# Search over biaxial strain in the (0001) plane for a specified in-plane stress of Mg2AsCl (P3m1)

The aim is to establish, by PBEsol calculations in VASP, the biaxial strain in the (0001) plane at which the in-plane stress of Mg2AsCl (P3m1) equals -1.33 GPa to within 0.20 GPa. Calculations can only be run at the following settings: -2.4, -1.2, +1.2 and +2.4 %.

The initial run was made at +2.4 % and gave 2.29 GPa. The value so far is too high. Since more stretching needs more tensile stress, the next setting is +1.2 %, on the side this indicates. It gives 1.20 GPa. A straight line through the last two runs reaches the target at about -1.6 %. The nearest available setting is -1.2 %, which gives -1.30 GPa. That is close enough to the target, and the search stops at this point.